Calculations (PBEsol, Quantum ESPRESSO) are used to find at which share of S replaced by O the mean nearest-neighbour distance of ZrTiSeS5 (single layer) equals 1.9656 Å, to within 0.0050 Å. No settings other than 0, 40, 60, 80 and 100 % can be run.

A first run at 60 % gives 1.9798 Å.

Too high, but one run does not show which way to go. At 0 %, 2.3352 Å is obtained.

Moving the other way, to 80 %, a value of 1.9666 Å is obtained.

This meets the target of 1.9656 Å within the tolerance. No further runs were made.